This search looks for a crystal with a maximum zone-centre phonon frequency without LO shift of 782.9 cm⁻¹, within 20.0 cm⁻¹, among 12 crystals that contain indium. Each candidate is calculated separately with PET-OMAD-S as implemented in UPET 0.3.1.

For each candidate, the mean nearest-neighbour distance from earlier calculations is given in the following table.

| candidate | structure | mean nearest-neighbour distance (Å) |
|---|---|---|
| In3Sb2P | P3m1 | 2.6808 |
| In6Sb2As3P | Cm | 2.7316 |
| Ga2In3BN6 | Amm2 | 1.9476 |
| YInN2 | R-3m | 2.3727 |
| ScIn2N3 | P3m1 | 2.1227 |
| LiInCl4 | R-3m | 2.4829 |
| Ga3In2SbAs4 | R3m | 2.5055 |
| GaIn5Bi6 | P-4m2 | 3.1200 |
| Al2In3Sb3P2 | Imm2 | 2.5968 |
| YSc4In2N7 | R3m | 2.2710 |
| InPt2Sb | Pmn2_1 | 2.6930 |
| GaIn3Sb2P2 | Cmm2 | 2.5393 |

Among crystals that contain indium, a larger mean nearest-neighbour distance has in earlier results mostly gone with a lower maximum zone-centre phonon frequency without LO shift, and the choice is made accordingly. Starting with YSc4In2N7, the calculated maximum zone-centre phonon frequency without LO shift is 628.5 cm⁻¹. The result is too low. The next candidate therefore has a smaller mean nearest-neighbour distance: Ga2In3BN6, at 1.9476 Å, which gives 778.8 cm⁻¹. This lies within the tolerance, which identifies this crystal as the one sought.